## Finding a target lattice parameter a among crystals of the Cu3Au type

This search covers 13 crystals of the Cu3Au type. The target is a lattice parameter a of 4.0531 Å, within 0.0200 Å. We run WC in GPAW for one candidate at a time.

Below is the mean atomic mass of each candidate. These values are already known.

| candidate | mean atomic mass (u) |
|---|---|
| MnNi3 | 58 |
| LaBi3 | 191 |
| VZn3 | 62 |
| Fe3Ni | 57 |
| Ni3Au | 93 |
| Au3Pd | 174 |
| Ni3Pt | 93 |
| MnPt3 | 160 |
| MnPd3 | 94 |
| ZrZn3 | 72 |
| Cu3Pt | 96 |
| Mn3Ge | 59 |
| AgAu3 | 175 |

We use a trend from earlier results. In crystals of the Cu3Au type, a higher mean atomic mass usually comes with a larger lattice parameter a.

1. The first candidate is Ni3Pt. The calculation gives 3.6108 Å.
2. The value is below the target. So the next crystal should have a higher mean atomic mass. MnPt3 has 160 u, and it gives 3.8869 Å.
3. Too low. We move to a higher mean atomic mass and choose AgAu3, whose mean atomic mass is 175 u. The result is 4.0979 Å.
4. The linear estimate for the mean atomic mass is about 172 u. No crystal left matches it exactly. Au3Pd comes closest with 174 u and gives 4.0568 Å.

This matches the target of 4.0531 Å. The search ends here.